# Searching crystals that contain barium for a target Debye temperature

This search covers 10 crystals that contain barium. The goal is a Debye temperature of 171 K within 10 K, and we calculate candidates one at a time using PET-OMAD-S in UPET. The following table gives the known mean atomic mass of each candidate.

| candidate | structure | mean atomic mass (u) |
|---|---|---|
| Ba2SbCl | R-3m | 108 |
| BaCa2BiN | P4/mmm | 88 |
| BaHfPt2 | Amm2 | 176 |
| BaSrHf2O6 | P4/mmm | 68 |
| BaPd | Cmcm | 122 |
| BaTiO3 | R3m | 47 |
| BaCaMg4As4 | P2/m | 57 |
| Ba3Sr | Fm-3m | 125 |
| Ba5Ge3H | I4/mcm | 101 |
| Ba2GeSn5 | Amm2 | 118 |

Earlier results for crystals that contain barium show that those with a higher mean atomic mass mostly have a lower Debye temperature, which helps choose where to look next. First up is BaTiO3, with a Debye temperature of 423 K. The result is too high, so the next mean atomic mass should be higher. Ba2GeSn5 has 118 u. It gives 173 K. That meets the target: Ba2GeSn5 gives 173 K, close enough to 171 K. This took two runs.